Among 10 crystals of space group Pm-3m, I looked for one with a shear modulus of 158.4 GPa to within 7.0 GPa, running r2SCAN in the unnamed plane-wave code on one candidate after the other.

Earlier calculations give the volume per atom for every candidate, listed below.

```
candidate  volume per atom (Å³)
K4I3Cl                    41.84
Mg3InC                    17.81
BaB6                      11.10
Zr3HfC4                   12.93
Ti4C3N                     9.95
Lu4SeS3                   19.97
La4BiSb3                  35.72
Na3TlTe3                  35.06
Y4Bi3Sb                   31.14
Nb4CN3                    10.86
```

Earlier results for crystals of space group Pm-3m show that those with a larger volume per atom mostly have a lower shear modulus. That guides the choice of the next candidate. First up is Na3TlTe3. Its shear modulus comes out at 6.6 GPa. Too low. The next candidate is BaB6, whose volume per atom is smaller at 11.10 Å³, and it gives 138.8 GPa. The last result lies below the target. Going to a smaller volume per atom, the choice is Ti4C3N with 9.95 Å³, giving 209.2 GPa. Too high. The next candidate is Nb4CN3, whose volume per atom is larger at 10.86 Å³, and it gives 172.6 GPa. After four runs, the search ends without a match. Going by the results so far and the rule that guided the search, the crystal we want should have a volume per atom between 10.86 Å³ and 11.10 Å³, but none of the untried candidates falls in that window. The closest result was that of Nb4CN3, at 172.6 GPa.